In this example, runs with PBE in SIESTA are made at different settings of share of S replaced by P until the maximum gap near the Fermi level of CdPb4SeS4 (Cm) lies within 0.010 eV of 0.767 eV. The crystal structures were relaxed beforehand with PBEsol. For this question, the available settings are 0, 8.33, 12.5 and 25 % only.

Starting at 12.5 %, the calculation gives 0.638 eV.

This is too low. One run does not show which direction to take, so a second run is made at 0 %, giving 0.765 eV. The target is reached within the tolerance after two runs, and the search ends here.